Finding the biaxial strain in the (100) plane that gives CoNiPtSi3 (Pmm2) a chosen volume per atom

At which biaxial strain in the (100) plane does the volume per atom of CoNiPtSi3 (Pmm2) reach 13.462 Å³, within 0.004 Å³? Calculations with r2SCAN in VASP 6.6.1 answer this. The choice is limited to -1, -0.5, 0, +0.5 and +1 %, since runs are possible only there.

At +1 %, the first run gives 13.533 Å³.

The value so far is too high. Since stretching a crystal usually gives it more volume, the next setting is +0.5 %, which gives 13.518 Å³.

By a straight line through the last two points the target lies at about -1.37 %. The run at -1 %, nearest to it, gives 13.453 Å³.

The runs at -1 % and +0.5 % lie on either side of the target. At 0 %, between them, the value is 13.498 Å³.

Between -1 % and 0 % the target must be crossed, so -0.5 % comes next. It gives 13.475 Å³.

Between -1 % and -0.5 % no further setting exists, although the target of 13.462 Å³ falls between their results. Neither is close enough. -1 % comes closest, at 13.453 Å³, and a straight line through both results reaches the target at roughly -0.80 %.